At which biaxial strain in the (11-20) plane does the volume per atom of SnPbTeS (R3m) reach 30.87 Å³, within 0.07 Å³? Calculations with PBE in GPAW answer this. We can run at -1.2, 0, +1.2 and +2.4 % and at no other setting.

Starting at 0 %, we obtain 29.86 Å³.

So far the result is too low, and stretching a crystal usually gives it more volume. The search therefore moves to +1.2 %, with 30.32 Å³.

A straight line through the last two runs reaches the target near +2.6 %. The nearest available setting, +2.4 %, gives 30.82 Å³.

That is within tolerance, so no further run is needed. The search took three runs.

In order of execution, the runs were as follows.

| strain (%) | volume per atom (Å³) |
|---|---|
| 0 | 29.86 |
| 1.2 | 30.32 |
| 2.4 | 30.82 |